Finding the pressure that gives NbBiO4 (I-4m2) a chosen band gap

At what pressure does the band gap of NbBiO4 (I-4m2) reach 0.784 eV, within 0.030 eV? We answer this with calculations using RPBE in VASP 6.6.1. A relaxation with PBE preceded these calculations and provided the crystal structures. Only the following settings are available for runs: 0, 5, 10, 15 and 20 GPa.

A first calculation at 20 GPa yields 0.546 eV. An initial calculation at the limit of the range gave a value below the target. Only settings in one direction are therefore left, and 15 GPa follows with 0.668 eV. If the value changes linearly, the target lies at about 10.2 GPa. So we take 10 GPa, the nearest setting, and find 0.792 eV. This result is close enough to the target of 0.784 eV, and we stop here after three runs.